Finding the share of Ti replaced by Nb at which BaTiO3 (cubic perovskite) reaches a wanted lattice parameter a

Using SevenNet with SevenNet-l3i5, we search for the share of Ti replaced by Nb at which the lattice parameter a of BaTiO3 (cubic perovskite) equals 4.0782 Å, allowing 0.0060 Å. Runs can be performed at 0, 33.3, 66.7 and 100 %, but not at any intermediate setting.

Our first run is at 0 % and gives 4.0348 Å.

Starting from an extreme setting, the first result came out too low. This leaves the settings on one side only, and the next run, with 33.3 %, yields 4.0804 Å. The result falls within the tolerance, and no further runs are needed.